**Finding the biaxial strain in the (100) plane that gives ZnCdSeS (Pmm2) a wanted volume per atom**

At which biaxial strain in the (100) plane does ZnCdSeS (Pmm2) have a volume per atom of 23.55 Å³, within 0.03 Å³? We answer this question with PBEsol calculations in GPAW. Only the settings 0, +0.75, +1.5 and +2.25 % are open to us for calculations.

We begin with a run at 0 %, which gives 23.36 Å³. So far the result is too low. We know that stretching a crystal usually gives it more volume. This points to +1.5 %, which yields 23.76 Å³. A linear estimate from the last two points puts the target at about +0.71 %. The closest setting available is +0.75 %, and it yields 23.55 Å³. The result falls within the tolerance, so no further run is needed.